## A search among crystals that contain antimony for a given volume per atom

The search covers 9 crystals that contain antimony. The goal is a volume per atom of 16.45 Å³, within 0.40 Å³. Each candidate is calculated in turn with PBEsol in the unnamed code.

The mean atomic mass of each candidate is listed below. These values are already known.

| candidate | mean atomic mass (u) |
|---|---|
| LiSbSe2 (I4_1/amd) | 72 |
| AlIn2Sb3 (Imm2) | 104 |
| In2SbAs (Pmn2_1) | 107 |
| GaIn6Sb7 (R3) | 115 |
| Ga4BiSb3 (P-43m) | 107 |
| ZnSnSbP (Cc) | 84 |
| Ga4SbAs3 (Cm) | 78 |
| Ga3BSb2N2 (Pm) | 61 |
| ZnSiSbAs (I2_12_12_1) | 73 |

Among crystals that contain antimony, those with a higher mean atomic mass mostly have a larger volume per atom. Earlier results show this. The search uses it.

1. The search starts with GaIn6Sb7. The result is 33.69 Å³.
2. That is too high. The next candidate has a lower mean atomic mass. It is Ga3BSb2N2, at 61 u, and it gives 16.51 Å³.

This crystal is the one sought. No further candidates need checking.